Which of these 13 crystals that contain silicon reaches a minimum direct gap of 3.114 eV within 0.200 eV? Running them in turn with r2SCAN in GPAW. Each candidate already has a calculated formation energy. The values are below.

```
candidate      structure  formation energy (eV/atom)
HfSiO4            P4/mmm                       −2.49
SiGeO4                Pc                       −2.31
Cu4SiGeS6             P1                       −0.49
Si5Ge               Imm2                        0.01
ZrSi2Ge2C           Imm2                        0.05
Sr2MgSi2O7       P-42_1m                       −3.20
NaLiSiH6           F-43m                       −0.13
Zr3SiO8             Amm2                       −3.31
CdAu2SiS4          I-42m                       −0.38
Ti2SiGeO8            I-4                       −2.70
TiPtSi      half-Heusler                       −1.04
SiO2              C222_1                       −2.92
ZnSiO3                Cm                       −2.14
```

Among crystals that contain silicon, earlier results link a higher formation energy to a smaller minimum direct gap in most cases. The choice follows this.

Sr2MgSi2O7 first. Result: 5.562 eV. Too high. Next comes ZnSiO3, whose formation energy is higher at −2.14 eV/atom. Its result is 1.423 eV. Linear estimate: formation energy near −2.57 eV/atom. Nearest remaining candidate is HfSiO4, at −2.49 eV/atom. Got 0.546 eV. Result for HfSiO4 went the wrong way. Formation energy alone does not decide it. Continuing. Under target, so lower formation energy next. Candidate SiO2, formation energy −2.92 eV/atom. Result: 6.376 eV. From the last two results, a straight line points to a formation energy of about −2.68 eV/atom. Ran Ti2SiGeO8 (−2.70 eV/atom): 2.974 eV. This is the one. We stop here.